Calculations with PET-OMAD-S in UPET 0.3.1 determine which pressure brings the mean nearest-neighbour distance of CsCl (rock salt) to 3.24 Å, within 0.02 Å. The settings at which a run can be performed are 0, 1.5, 3 and 6 GPa, and no intermediate values are available.

At 0 GPa, the first calculation yields 3.44 Å.

The current value is too high. Since pressure usually brings the atoms closer together, the next run moves to 1.5 GPa, which gives 3.35 Å.

The last two runs define a straight line that meets the target at about 3.3 GPa. At 3 GPa, the nearest setting available, the result is 3.28 Å.

Continuing in the same direction, the next run is at 6 GPa. It gives 3.19 Å.

Neither 3 GPa nor 6 GPa reaches the tolerance, although the target of 3.24 Å lies between their results and the two settings are neighbours. The search therefore ends without a match. Closest: 3 GPa, with 3.28 Å. By linear interpolation, the target would be reached at about 4.3 GPa.